The search concerns 13 crystals that contain oxygen, of which one with an effective electron mass of 1.16 mₑ (within 0.04 mₑ) is wanted. Each effective electron mass is calculated separately with TPSS in VASP 6.6.1. The table below lists the minimum direct gap of the candidates as known from earlier calculations.

```
candidate          structure  minimum direct gap (eV)
Hf2N2O                 P-3m1                      2.0
Mg2GeSn2O8              C2/m                      1.9
ScGa3O6                   Cm                      2.8
ScTaSn2O6              Fm-3m                      1.9
SiGeO4                  Imm2                      3.9
MgCO3                   R-3c                      5.8
Ba3Ti2SnO9              Amm2                      2.8
AgAu3O2                 R-3m                      1.1
LuYSi2O7                  C2                      5.1
HfZnO3                   R3c                      3.6
BaZrO3      cubic perovskite                      3.5
In4CO4                Cmc2_1                      1.1
HfO2                  Pca2_1                      4.7
```

The choice is guided by earlier results for crystals that contain oxygen, in which those with a larger minimum direct gap mostly have a larger effective electron mass. As the first candidate, ScGa3O6 is calculated, and its effective electron mass comes out as 0.29 mₑ. As the value is too low, MgCO3 is calculated next, its minimum direct gap being larger at 5.8 eV. The result is 1.18 mₑ. This crystal matches the target of 1.16 mₑ, and the search is stopped.